**Which strain along [100] under uniaxial stress gives AuSn4 (Ccce) the wanted density**

At which strain along [100] under uniaxial stress does the density of AuSn4 (Ccce) reach 8.413 g/cm³, within 0.005 g/cm³? This is answered with SevenNet-l3i5 calculations in SevenNet. The accessible settings are limited to 0, +1.2, +2.4 and +3.6 %, and no intermediate values can be run.

The first run, at 0 %, gives 8.473 g/cm³. At this stage the value is too high. Given that stretching a crystal usually lowers its density, +1.2 % is the setting to try next, and it gives 8.444 g/cm³. The last two runs, joined by a straight line, put the target near +2.5 %. +2.4 % is the closest available setting and gives 8.415 g/cm³. This is within the tolerance of the target, and the search ends.